Finding a target elastic constant C44 among crystals of three elements

The question is which of these 10 crystals of three elements has an elastic constant C44 of 44.46 GPa, within 5.00 GPa. The elastic constant C44 is calculated with PBEsol in VASP, one candidate at a time.

The table lists the volume per atom for each candidate, as obtained in earlier calculations.

| candidate | structure | volume per atom (Å³) |
|---|---|---|
| Y3Mg2In | P-3m1 | 25.980 |
| ZrNiSi4 | R-3m | 15.428 |
| LuPtBi | half-Heusler | 23.628 |
| AlIn3N4 | Pm-3m | 11.695 |
| ZrTaSi2 | P4/mmm | 17.689 |
| Al2NiCu | R3m | 13.079 |
| Cd4Se3S | P-4m2 | 27.343 |
| LiInSi | half-Heusler | 19.829 |
| CaBe2N2 | P-3m1 | 9.026 |
| Zr2HfC | P6_3/mmc | 17.893 |

In earlier results for crystals of three elements, the volume per atom and the elastic constant C44 mostly move in opposite directions. A larger volume per atom therefore points to a lower elastic constant C44, and that guides the choice.

I started with CaBe2N2 and got an elastic constant C44 of 155.57 GPa. That is too high, so the next pick has a larger volume per atom: LuPtBi, with 23.628 Å³. It gives 45.44 GPa. That is within the tolerance, so this crystal is the one being looked for.